## Selecting among crystals that contain lead by band gap

The search asks which of 12 crystals that contain lead has a band gap of 0.749 eV, within 0.100 eV. The band gap is calculated with HSEsol in VASP, one candidate at a time. The geometries come from an earlier relaxation with PBE+D3(BJ) and were kept as they were for the present calculations.

The known mean atomic masses of the candidates are given in the table that follows.

```
candidate	structure	mean atomic mass (u)
SiPbP2	P3m1	74.31
Sn3PbO4	Amm2	78.42
TiPb2Se2S4	P-3m1	83.16
SnPbBr6	R3	100.67
ZrPbN2	P3m1	81.61
SiPbS4	P-4m2	60.59
SiPbCS	R3m	69.84
HgPbTeSe	P6_3mc	153.59
ZrGePb2O6	I4mm	67.42
SiPbSb2	R3m	119.70
ZrGePb2O6	Pmm2	67.42
ZrGePb2O6	Amm2	67.42
```

For crystals that contain lead, earlier results show that the mean atomic mass and the band gap mostly move in opposite directions, with a higher mean atomic mass usually meaning a smaller band gap. This pattern guided which candidates were tried. Calculating SiPbCS first yields a band gap of 1.061 eV. To bring the value down, the search turns to SiPbP2, which has a higher mean atomic mass of 74.31 u. Its result is 0.685 eV. That result matches the target of 0.749 eV, so this crystal is the one that was sought.